At which share of Al replaced by Sc does the lattice parameter a of AlGaO3 (Cm) attain 12.6641 Å, within a tolerance of 0.0300 Å? This question is addressed by MACE-MPA-0 calculations in MACE 0.3.16. In the present work, only the settings 0, 25, 50, 75 and 100 % were accessible to calculation.

The first run, at 50 %, gives 12.4575 Å. Because the value is too low and one run alone does not reveal which way to proceed, a second calculation at 75 % is carried out. It returns 12.6691 Å. This value lies within the tolerance, and the search therefore ends after two runs. An interpolation between the calculated points places exactly 12.6641 Å at about 74.4 %.